To find where the phonon-limited electron mobility at 300 K of InP (zinc blende) equals 3582.34 cm²/(V s) within 20.00 cm²/(V s), we vary the strain along [111] under uniaxial stress and calculate each setting with PBEsol in Quantum ESPRESSO 7.5. For the mobility, the bands were fitted to HSE06 in VASP, and the electron–phonon couplings come from a GGA in Quantum ESPRESSO. We compute this quantity only at -2.4, -1.2, 0, +1.2 and +2.4 %.

We start at 0 % and obtain 3726.30 cm²/(V s). The value exceeds the target. Since one run does not reveal the direction, we calculate a second point at +1.2 % and obtain 3858.15 cm²/(V s). A straight line through the last two runs reaches the target at about -1.3 %. The nearest available setting, -1.2 %, gives 3672.47 cm²/(V s). The straight line through the two most recent points crosses the target at roughly -2.4 %. Running at -2.4 %, as close as the settings allow, gives 3590.29 cm²/(V s). With this value inside the tolerance around the target of 3582.34 cm²/(V s), the search concludes.